**Mean nearest-neighbour distance across crystals with the cubic perovskite structure that contain oxygen: search for a target value**

This search goes through 10 crystals with the cubic perovskite structure that contain oxygen, calculating the mean nearest-neighbour distance of each in turn with LDA in GPAW 26.7.0, until one reaches 2.1118 Å within 0.0080 Å. For guidance, the known mean atomic mass of each candidate appears in the following table.

```
candidate  mean atomic mass (u)
SrGeO3                     41.6
SrSiO3                     32.7
BaSnO3                     60.8
CaHfO3                     53.3
YAlO3                      32.8
BaTaO3                     73.3
NaWO3                      51.0
SnPbO3                     74.8
CaSnO3                     41.4
KTaO3                      53.6
```

Guiding the choice is a trend from earlier results for crystals with the cubic perovskite structure that contain oxygen: those with a higher mean atomic mass mostly have a larger mean nearest-neighbour distance.

First up: SrGeO3, with a mean nearest-neighbour distance of 2.0441 Å.

Since the result falls short of the target, CaHfO3 follows, with a higher mean atomic mass of 53.3 u, and yields 2.1865 Å.

From the last two results, a straight line points to a mean atomic mass near 47.2 u. Running NaWO3, at 51.0 u, gives 2.0763 Å.

Search closed without a match. Based on the results so far and the rule guiding the search, the wanted crystal should have a mean atomic mass between 51.0 u and 53.3 u, but no untried candidate falls in that range. The closest result was that of NaWO3, at 2.0763 Å.